**Biaxial strain in the (001) plane as a control on the minimum direct gap of Ge2SnN4 (Imma)**

We ask at which biaxial strain in the (001) plane the minimum direct gap of Ge2SnN4 (Imma) reaches 0.59 eV, within 0.02 eV, and answer this with PBE calculations in GPAW 26.7.0. No settings other than -0.75, 0, +0.75 and +1.5 % were considered in the runs.

The search opens with a run at 0 %, which gives 0.47 eV. This is too low, and a single run does not show which way to go, so a second run is made at -0.75 %. It gives 0.59 eV. That result is close enough to the target, so no further runs are needed. In total the search took two runs.